Our aim is to tune the share of Al replaced by In until the effective hole mass of Al2GaAsP2 (Cm) equals 0.14 mₑ within 0.01 mₑ, with every step computed using PBEsol in the unnamed code. In answering it, we can draw only on calculations at 0, 25, 50, 75 and 100 %, the settings at which runs are possible.

A first calculation at 0 % returns 0.26 mₑ. The first run already used a setting at one end of the available range, and its value came out too high. Only settings on one side of it are therefore left to try, so the search moves on to 50 %, which gives 0.19 mₑ. A straight line through the last two runs reaches the target at about 86 %. The nearest available setting is 75 %, and there the result is 0.14 mₑ. That is within the tolerance around the target of 0.14 mₑ, which brings the search to an end.